## Finding the strain along [0001] under uniaxial stress that gives Gd2O3 (P-3m1) the wanted density

We look for the strain along [0001] under uniaxial stress that brings the density of Gd2O3 (P-3m1) to 8.03 g/cm³, to within 0.01 g/cm³, calculating with rigid-ion Morse in LAMMPS. Calculations were possible only at 0, +0.8, +1.6 and +2.4 %.

Starting with 0 %, we get 8.10 g/cm³. The value so far is too high. Since stretching a crystal usually lowers its density, the next setting should lie on the side that corrects this, so we try +1.6 %, which gives 8.03 g/cm³. Since the result now agrees with the target within the tolerance, no further runs are needed.